Using VASP 6.6.1 with PBEsol, we determine the pressure at which the lattice parameter a of InSbSe3 (R3m) comes to 3.967 Å, allowing a tolerance of 0.006 Å. Runs are limited to 0, 2, 4 and 8 GPa, and no intermediate settings are available.

We begin at 0 GPa, which gives 4.035 Å. So far the value is too high. It is known that pressure usually shortens the lattice parameters. The search therefore moves to 2 GPa, which gives 4.001 Å. The last two results define a straight line that meets the target at about 4.0 GPa. At 4 GPa, the nearest setting available, the value is 3.971 Å. With this, the target of 3.967 Å is met within the tolerance, and the search stops here.